# Finding the thickness of a film with (100) faces at which WSiGe (I4mm) reaches a chosen mean nearest-neighbour distance

This part asks at which thickness of a film with (100) faces the mean nearest-neighbour distance of WSiGe (I4mm) comes to 2.5930 Å, with a tolerance of 0.0020 Å. To answer this, calculations were run with PBE in VASP 6.6.1. Only a fixed set of settings is available for the runs, namely 4.9, 6.6, 8.2 and 9.9 Å.

The search starts at 8.2 Å, where the result is 2.5983 Å.

Because the result is too high and the direction is not yet known, a second run is made at 6.6 Å. This gives 2.5942 Å. With this value inside the tolerance, the search is finished.